Searching crystals that contain titanium for a target formation energy

Which of 15 crystals that contain titanium had a formation energy of -1.6418 eV/atom, within 0.0600 eV/atom? To find out, we calculated the formation energy of one candidate at a time, using PBE+D3(BJ) in VASP.

For each candidate, the mean nearest-neighbour distance was available from earlier calculations, and we gathered these values into the table below.

```
candidate	mean nearest-neighbour distance (Å)
TiReSe4 (P2_1/m)	2.5091
ZrTiI8 (C2)	2.7166
TiAl2PbO6 (P-3m1)	1.9160
Zr2TiSe5S (Cm)	2.5720
HfTiMo2Te4S4 (P3m1)	2.5528
TiSn3Se8 (P2/m)	2.6453
Zr3TiTe8 (P2/m)	2.8390
ZrTiTe4 (Cmc2_1)	2.7464
ZrTiBr2 (P3m1)	2.6827
HfTiSeS3 (P3m1)	2.4951
TiZnCl2O2 (Pmm2)	2.0935
HfTiS4 (P3m1)	2.4766
TiSn2Se5S (Cm)	2.5986
HfTiBr5Cl3 (P1)	2.4113
ZrTi3N4Cl4 (Cmm2)	2.1632
```

We used a trend seen in earlier results for crystals that contain titanium: those with a larger mean nearest-neighbour distance mostly had a higher formation energy. This guided which candidate we picked.

1. As the first candidate we took ZrTiI8. The result was -1.1530 eV/atom.
2. The last value was too high, so we looked for a smaller mean nearest-neighbour distance. With 2.5091 Å, TiReSe4 fit, and it gave -0.6825 eV/atom.
3. Here the rule of thumb failed: the result for TiReSe4 was further from the target than before. Other things besides the mean nearest-neighbour distance played a part, so we went on. We were above the target. Following the rule of thumb, we tried ZrTi3N4Cl4, whose mean nearest-neighbour distance of 2.1632 Å is smaller. The result was -1.6749 eV/atom.

Its result fell within the tolerance of the target, and we ended the search after three runs.